We want to know at what biaxial strain in the (001) plane the volume per atom of TiWSi4 (F222) comes to 13.694 Å³, give or take 0.030 Å³. To find out, we run PBEsol in VASP 6.6.1. Runs can only be done at the following settings: -1.6, -0.8, 0, +0.8 and +1.6 %.

We start at -1.6 % and get 13.236 Å³. The result so far is too low. Since stretching a crystal usually gives it more volume, the next run uses 0 %, which gives 13.532 Å³. Fitting a straight line to the last two points gives about +0.88 %. The closest setting we can use is +0.8 %, with a result of 13.684 Å³. The run at +0.8 % gives 13.684 Å³, which is within tolerance. The search took three runs.

The table below lists every run described above, in the order in which it was made.

| strain (%) | volume per atom (Å³) |
|---|---|
| -1.6 | 13.236 |
| 0 | 13.532 |
| 0.8 | 13.684 |